I searched for the biaxial strain in the (0001) plane at which the calculated maximum atomic spin moment of NbMnAs2 (P-3m1) equals 2.37 μB within 0.01 μB. All runs used PW91 in FLEUR MaX-R8.1. The structures used here had previously been relaxed with PBEsol. I could run the calculations only at the following settings: -2, -1, 0, +1 and +2 %.

A first run at 0 % resulted in 2.24 μB. The value was too low. Since one run alone does not indicate the direction, a second run followed at -2 %, giving 2.16 μB. The change went the wrong way. A run at +1 %, in the opposite direction, gave 2.29 μB. The last two runs, joined by a straight line, point to about +2.8 %. I therefore calculated at +2 % and obtained 2.37 μB. With this value inside the tolerance, I ended the search, having made four runs.